# Finding a crystal with a set volume per atom among crystals of space group P-3m1

Among 12 crystals of space group P-3m1, one with a volume per atom of 21.8 Å³ is sought. The tolerance is 0.5 Å³. Candidates are calculated one after another with PBEsol in VASP 6.6.1. The table below lists the known mean atomic mass of each candidate.

| candidate | mean atomic mass (u) |
|---|---|
| LuMn2Sb2 | 106 |
| CuAuGe2 | 101 |
| Ba3HfTi2O9 | 55 |
| GaInN2 | 53 |
| Ti2CrCN2 | 31 |
| ScGaCu2O4 | 38 |
| Zr3HfN4 | 64 |
| Cs2NaBr3 | 88 |
| Ca2AsF | 44 |
| Ti2NbN3 | 38 |
| BaLi2MgP2O8 | 26 |
| Be3Sb2 | 54 |

The choice of candidates is guided by earlier results. For crystals of space group P-3m1, those with a higher mean atomic mass mostly have a larger volume per atom.

The first candidate is GaInN2. Its volume per atom comes out as 13.1 Å³.

This result is too low. A crystal with a higher mean atomic mass is therefore next. This is Zr3HfN4, with a mean atomic mass of 64 u. It gives 11.7 Å³.

The result for Zr3HfN4 departs from the expected trend. The mean atomic mass does not account for everything. Further candidates follow. Since the value is too low, the next candidate should have a higher mean atomic mass. CuAuGe2, with 101 u, gives 17.0 Å³.

The value is below the target. The next candidate should have a higher mean atomic mass. LuMn2Sb2 has 106 u, and it gives 22.1 Å³.

The result matches the target of 21.8 Å³ within the tolerance. The search ends with this crystal.